# On locating a prescribed elastic constant C33 among crystals that contain magnesium

Among 12 crystals that contain magnesium, a crystal is sought whose elastic constant C33 is 69 GPa, to within 10 GPa. For this purpose the elastic constant C33 is calculated candidate by candidate with SevenNet-l3i5 using SevenNet. Values of the formation energy are available from earlier calculations for all candidates and are summarised in the following table.

| candidate | structure | formation energy (eV/atom) |
|---|---|---|
| MgZnCdS3 | P3m1 | −0.9400 |
| MgAu4Ge | P-6m2 | −0.2106 |
| Mg2Sc3AlO8 | R-3m | −3.1657 |
| LaMg7 | P4/mmm | −0.0238 |
| Mg2Ga3InO8 | R-3m | −2.0437 |
| Ca6MgTl | R-3m | −0.0857 |
| Mg5Te4S | R3m | −0.9490 |
| Mg2AlGa3O8 | R-3m | −2.3360 |
| MgHg2SeS2 | P3m1 | −0.5365 |
| MgSnAs2 | R3m | −0.2765 |
| MgMn2Ni4Si | R-3m | −0.2936 |
| MgZn3Cu2O6 | R3 | −1.2407 |

In earlier results for crystals that contain magnesium, the elastic constant C33 mostly falls as the formation energy rises, a higher formation energy going with a lower elastic constant C33. This trend guides the selection.

A value of 136 GPa results for MgZn3Cu2O6, the first candidate. To lower the result, a crystal with a higher formation energy is required, and MgMn2Ni4Si, with −0.2936 eV/atom, is selected. It gives 170 GPa. Against the expectation from the rule of thumb, the value for MgMn2Ni4Si lies further from the target. It follows that the formation energy is not all that matters, and further candidates are examined. Since the value exceeds the target, a candidate with a higher formation energy is chosen, namely LaMg7 (−0.0238 eV/atom). The calculation yields 35 GPa. A linear estimate from the last two results puts the target at a formation energy of about −0.0917 eV/atom. The closest remaining candidate is Ca6MgTl (−0.0857 eV/atom), for which 41 GPa is obtained. A crystal with a lower formation energy is needed because the last value is too low. The choice falls on MgSnAs2 (formation energy −0.2765 eV/atom), which gives 64 GPa. This crystal is therefore the one that was sought, and the search ends.